The question was which of these 12 crystals that contain titanium has a formation energy of -2.2583 eV/atom, give or take 0.1000 eV/atom. I ran the candidates one by one with PBE in GPAW.

These are the volumes per atom from earlier calculations, one per candidate.

| candidate | volume per atom (Å³) |
|---|---|
| TiNbSiC (P4/mmm) | 13.7 |
| TiCrPb2O6 (P4/mmm) | 12.1 |
| HfTi3Si2Ge2 (Pmm2) | 16.3 |
| Hf3TiO8 (Cmmm) | 10.6 |
| TiZnO3 (R-3) | 10.6 |
| Zr2TiGe (Heusler) | 19.2 |
| TiGaNiCu (P4mm) | 13.8 |
| ScTi4Ta (F-43m) | 18.9 |
| HfTiGe2O8 (I-4m2) | 11.5 |
| Ti6GaSb (P-6m2) | 17.1 |
| TiTaO4 (I-4m2) | 12.7 |
| Ti4NbW2MoSi8 (Amm2) | 15.0 |

The choice follows a trend seen for crystals that contain titanium: where the volume per atom is larger, the formation energy is mostly higher too. TiGaNiCu came first, with a result of -0.2720 eV/atom. The result was above the target. So I went to a smaller volume per atom and chose TiZnO3 (10.6 Å³). That gave -2.3617 eV/atom. The value was too low, so the next candidate needed a larger volume per atom. HfTiGe2O8 has 11.5 Å³. Its result was -2.3167 eV/atom. This one fits, so I stopped here.